For H15C7N2ClO4 (P1), I look for the pressure at which the change in volume per atom comes to -7.729 %, within 0.400 %, using rVV10 in the unnamed plane-wave code. The available runs cover 1, 2, 3 and 4 GPa, with nothing in between.

The first run, at 3 GPa, gives -10.498 %.
That falls short of the target, but one run alone does not show which way to go. At 1 GPa I get -4.568 %.
The linear estimate from the last two runs puts the target at about 2.1 GPa. At 2 GPa, the closest setting I can use, the value is -7.848 %.
That result is close enough to -7.729 %, and the search ends after three runs.